We look for a crystal with a work function of 4.42 eV within 0.05 eV among 10 films with (0001) faces. Each candidate gets its own PBE calculation in CP2K.

For each candidate, the table gives the mean nearest-neighbour distance known from earlier calculations.

<table>
<tr><th>candidate</th><th>crystal structure</th><th>film</th><th>mean nearest-neighbour distance (Å)</th></tr>
<tr><td>Al2In(0001)</td><td>–</td><td>8 Å, Al at the surface</td><td>3.088</td></tr>
<tr><td>TaGe2(0001)</td><td>P6_222</td><td>4.5 Å</td><td>2.649</td></tr>
<tr><td>GaCu6Sn(0001)</td><td>–</td><td>8 Å, Ga at the surface</td><td>2.668</td></tr>
<tr><td>VSi2(0001)</td><td>P6_422</td><td>6.3 Å</td><td>2.490</td></tr>
<tr><td>AlCo2Si2(0001)</td><td>P-3m1</td><td>18.5 Å</td><td>2.309</td></tr>
<tr><td>Ge3Cl(0001)</td><td>–</td><td>10 Å, H-capped, Cl at the surface</td><td>2.333</td></tr>
<tr><td>NiSi2(0001)</td><td>CdI2 type</td><td>15.9 Å</td><td>2.390</td></tr>
<tr><td>TaSi2(0001)</td><td>–</td><td>9 Å, Si at the surface</td><td>2.596</td></tr>
<tr><td>TaSiGe(0001)</td><td>P3_212</td><td>11.1 Å</td><td>2.593</td></tr>
<tr><td>Sc3Cd(0001)</td><td>P6_3/mmc</td><td>7.8 Å</td><td>3.134</td></tr>
</table>

To choose candidates, we use a trend from earlier results: among films with (0001) faces, a larger mean nearest-neighbour distance mostly comes with a smaller work function.

The first candidate is Sc3Cd(0001), and its work function comes out as 3.69 eV.

Since the value is too low, we choose GaCu6Sn(0001), with a smaller mean nearest-neighbour distance of 2.668 Å, and obtain 4.69 eV.

That is too high, so we take a crystal with a larger mean nearest-neighbour distance: Al2In(0001), with 3.088 Å. It gives 4.58 eV.

After three runs, the search stops short of the target of 4.42 eV. Together, the rule and the results place the mean nearest-neighbour distance between 3.088 Å and 3.134 Å, but no untried candidate lies in that interval. Al2In(0001) comes closest, at 4.58 eV.